Which of 11 crystals that contain iron has a density of states near the Fermi level of 0.667 states/eV per atom, within 0.020 states/eV per atom? We calculate the density of states near the Fermi level for one candidate at a time with WC in Quantum ESPRESSO. The geometries come from an earlier relaxation with r2SCAN. We already have the mean atomic mass for all candidates. The table lists it.

| candidate | structure | mean atomic mass (u) |
|---|---|---|
| InFeCo2 | Heusler | 72.1 |
| SrSc2FeO6 | R-3 | 32.9 |
| FeRuBi2O6 | R3 | 67.1 |
| GaFeCo2 | Heusler | 60.9 |
| FeRuSb2O6 | R3 | 49.6 |
| Fe2NiSn | F-43m | 72.3 |
| SrFe2As2 | I4/mmm | 69.8 |
| FeNiPt2 | P4/mmm | 126.2 |
| CaSc2FeO6 | R-3 | 28.2 |
| FeSb | P6/mmm | 88.8 |
| Ba2FeMoO6 | Fm-3m | 52.2 |

Earlier results on crystals that contain iron show mean atomic mass and density of states near the Fermi level rising together in most cases. So a higher mean atomic mass points to a higher density of states near the Fermi level.

We start with GaFeCo2, which gives 0.269 states/eV per atom.

The result falls short of the target, so a higher mean atomic mass is needed. FeNiPt2 has 126.2 u and gives 0.839 states/eV per atom.

The result exceeds the target, so a lower mean atomic mass is needed. FeSb has 88.8 u and gives 0.860 states/eV per atom.

The rule of thumb failed for FeSb. Its result is further from the target, so mean atomic mass is not the whole story. The search continues. Since the value is too high, the next candidate has a lower mean atomic mass. That is SrFe2As2, with 69.8 u. Its result is 0.630 states/eV per atom.

A linear estimate from the last two points gives a mean atomic mass of about 72.9 u. Of those left, Fe2NiSn comes nearest, with 72.3 u. It gives 0.671 states/eV per atom.

This crystal fits. No further candidate is needed.